# Finding a target Debye temperature among crystals of three elements

Search among 10 crystals of three elements for a Debye temperature of 424.91 K, tolerance 20.00 K. Each candidate run separately with PET-MAD-S 1.6 in UPET.

Earlier calculations give the mean nearest-neighbour distance of each candidate. They are listed below.

```
candidate          mean nearest-neighbour distance (Å)
Zr4Ta3N7 (C2/m)                                 2.2232
SiGe3Sn2 (Cm)                                   2.4961
Hf3NbN4 (C2/c)                                  2.2217
Cs2HF (R-3m)                                    3.0547
La3Pt3As4 (I-43d)                               2.7559
KSn3P3 (Pnma)                                   2.6591
TaAl6W (P4/mmm)                                 2.6947
MgHfB4 (Immm)                                   2.0256
GeSn6Pb9 (R3m)                                  2.8704
HfTiN2 (P-6m2)                                  2.1825
```

We pick using a trend seen before in crystals of three elements. Those with a larger mean nearest-neighbour distance mostly have a lower Debye temperature. The trend is not assumed beyond crystals of three elements.

1. GeSn6Pb9 first. Result: 138.86 K.
2. This is below the target, so a crystal with a smaller mean nearest-neighbour distance is next: Zr4Ta3N7, with 2.2232 Å. It gives 479.65 K.
3. The value is too high. With a larger mean nearest-neighbour distance of 2.4961 Å, SiGe3Sn2 is next and gives 273.25 K.

End of search. Going by the results and the rule used, the mean nearest-neighbour distance we want is between 2.2232 Å and 2.4961 Å. No candidate left to try is in that window. Nearest so far: Zr4Ta3N7 (479.65 K).